Using MACE 0.3.16 with MACE-MPA-0, we vary the strain along [0001] under uniaxial stress for Mg2SiO4 (P-3m1) until its mean nearest-neighbour distance comes to 1.7843 Å, within 0.0006 Å. The setting can take the values -1, 0, +1 and +2 %, and runs at intermediate settings are not possible.

We start at 0 % and obtain 1.7881 Å.

The current result is too high, and stretching a crystal usually moves its atoms apart. The search accordingly continues with -1 % and obtains 1.7844 Å. This is within the tolerance, so the search stops here.